Screening crystals that contain aluminium for a given elastic constant C13

Candidates: 11 crystals that contain aluminium. Wanted: an elastic constant C13 of 120 GPa, allowing 4 GPa. Each is calculated in turn with PET-OMat-S in UPET. Earlier calculations already give the formation energy of every candidate. Listed below.

| candidate | formation energy (eV/atom) |
|---|---|
| Al3AgPtRh (P4mm) | −0.6877 |
| AlCd7 (P4/mmm) | 0.0599 |
| TiNb3Al2Ru6 (P-3m1) | −0.5631 |
| AlGa2BSb4 (R3m) | 0.1087 |
| Al7Co (P-6m2) | −0.0529 |
| Ca2AlCd2As (P-6) | −0.4990 |
| NbAl2Co8Ag (P3m1) | −0.0913 |
| ScAlN2 (P3m1) | −1.4883 |
| Ta2AlC (R3m) | −0.5475 |
| Al2PdGe2 (P-3m1) | −0.1356 |
| Al2GaSbN4 (P3m1) | −0.5817 |

Earlier results for crystals that contain aluminium show that those with a higher formation energy mostly have a lower elastic constant C13. Used this to choose the next candidate.

1. The first crystal calculated is AlCd7, giving 32 GPa.
2. Result below target. Next candidate Al3AgPtRh, whose formation energy of −0.6877 eV/atom is lower. It gives 119 GPa.

This is the crystal sought (target 120 GPa). Search stopped after two runs.